# Tuning the mean nearest-neighbour distance of Y2Sc3N5 (C2/m) through the shear strain between [001] and [010]

Which shear strain between [001] and [010] brings the mean nearest-neighbour distance of Y2Sc3N5 (C2/m) to 2.2556 Å, within 0.0010 Å? PBE calculations in VASP give the answer. We can run at 0, +1.2, +2.4 and +3.6 % only.

Starting at 0 % gives 2.2650 Å. Because the first run already sits at the end of the available range and its result is too high, the search continues on the one remaining side with +1.2 %, which yields 2.2619 Å.

Drawing a straight line through the last two results puts the target near +3.6 %. The closest available setting is +3.6 %, which gives 2.2529 Å. The linear estimate from the last two runs is about +2.9 %, so the next run is at +2.4 %, the nearest setting: 2.2580 Å. The results for +2.4 % and +3.6 % lie on either side of the target 2.2556 Å, but neither is within tolerance. The closest is +2.4 % at 2.2580 Å. A straight line between the two results reaches the target at about +3.0 %.